### Locating a chosen maximum zone-centre phonon frequency without LO shift among crystals of space group Cmmm that contain ruthenium

This section searches 11 crystals of space group Cmmm that contain ruthenium for a crystal with a maximum zone-centre phonon frequency without LO shift of 334.1 cm⁻¹, to within 20.0 cm⁻¹. Each candidate in turn is calculated in UPET 0.3.1 with PET-OMat-S.

Each candidate's mean atomic mass is known beforehand and appears in the table below.

| candidate | mean atomic mass (u) |
|---|---|
| Al2GaPtRu2 | 86.8 |
| Ir3RuSi8 | 75.2 |
| Cu3Ru | 72.9 |
| NbAl2Ru3 | 75.0 |
| TiNbRu2O8 | 39.2 |
| Al3Ni2Ru | 49.9 |
| PtRuS4 | 70.7 |
| TiRu4Mo3 | 92.5 |
| CoNi2RuSi8 | 41.8 |
| TiRuO4 | 35.5 |
| Al3CuRu2 | 57.8 |

Previous results for crystals of space group Cmmm that contain ruthenium indicate that a higher mean atomic mass mostly comes with a lower maximum zone-centre phonon frequency without LO shift. Candidates are chosen with this in mind.

1. The search starts with CoNi2RuSi8. Its maximum zone-centre phonon frequency without LO shift is 393.2 cm⁻¹.
2. Since the value exceeds the target, the search moves to Al3Ni2Ru, whose mean atomic mass of 49.9 u is higher. Its result is 381.7 cm⁻¹.
3. According to a straight line through the two most recent results, the target corresponds to a mean atomic mass of about 83.4 u. Of the crystals not yet calculated, Al2GaPtRu2, with 86.8 u, lies nearest, and it gives 325.4 cm⁻¹.

That matches the target of 334.1 cm⁻¹ within the tolerance, so this is the crystal that was looked for.